The goal is the strain along [001] under uniaxial stress at which KLaTi2O6 (Pmm2) has a transverse strain of 0.40 %, to within 0.05 %. Each run uses PET-OMAD-S in UPET. The choice of setting is limited to -2.4, -1.2, +1.2 and +2.4 %.

The first run, at −1.2 %, gives 0.29 %. Current value: too low. Because a crystal that is stretched in one direction usually shrinks across it, we move to −2.4 %. Result: 0.56 %. The search ends without a match. The target, 0.40 %, lies between the results for −2.4 % and −1.2 %, and both miss the tolerance. Closest: −1.2 %, giving 0.29 %. Linear interpolation puts the target near −1.7 %.